Which of 8 crystals of space group C2 has a minimum direct gap of 1.9 eV, within 0.1 eV? We calculate the minimum direct gap one candidate at a time with PBE in Quantum ESPRESSO. The calculations start from structures that had already been relaxed with PBEsol.

Each candidate's mean atomic mass, already known, appears in the table below.

| candidate | mean atomic mass (u) |
|---|---|
| Y4N3F3 | 45 |
| Si3Ge3N8 | 30 |
| TiSi3O8 | 22 |
| ScGaSi2O7 | 26 |
| YSc2In3N6 | 51 |
| ScAlSi2O7 | 22 |
| Hf3Ge3N8 | 62 |
| ScInSi2O7 | 30 |

Earlier results for crystals of space group C2 show that those with a higher mean atomic mass mostly have a smaller minimum direct gap, and this guided the choice of candidates.

The first candidate is Si3Ge3N8, whose minimum direct gap comes out as 3.1 eV. This is too high, so a crystal with a higher mean atomic mass comes next: Y4N3F3, whose mean atomic mass is 45 u. It gives 1.9 eV. Since this result lies within the tolerance, the crystal is the one sought, and no further candidates were needed.